The question for this part of the work was at what biaxial strain in the (110) plane the maximum zone-centre phonon frequency without LO shift of BaF2 (fluorite) comes to 259.0 cm⁻¹, within 1.0 cm⁻¹. We answered it with PBE calculations in VASP 6.6.1. Our runs are restricted to -3, -2, -1 and 0 %, which means any answer must come from among these points.

Our starting point was 0 %, where the calculation gave 236.4 cm⁻¹. Since the first result was too low and had come from a setting at the edge of the range, every remaining candidate lay on a single side of it. The search moved to -1 %, and this run gave 243.4 cm⁻¹. Following a straight line through the previous two results, we expected to meet the target at about -3.2 %. The closest available setting, -3 %, gave 259.4 cm⁻¹. This lies within the tolerance, so the search ended here after three runs.